We want the density of Ti4Al2CN (P-3m1) at 4.48 g/cm³, within 0.01 g/cm³, and need the biaxial strain in the (10-10) plane that gets us there. Method: PBEsol, program: VASP. The available settings are limited to -3.6, -2.4, -1.2 and 0 %, and the answer must be sought among these.

Run 1 at 0 % gives 4.25 g/cm³. The value so far is too low. Since stretching a crystal usually lowers its density, the next run uses −1.2 %, which gives 4.33 g/cm³.

The linear estimate says about −3.5 %. We ran the nearest available setting, −3.6 %, and got 4.48 g/cm³. Close enough to 4.48 g/cm³, so we're done.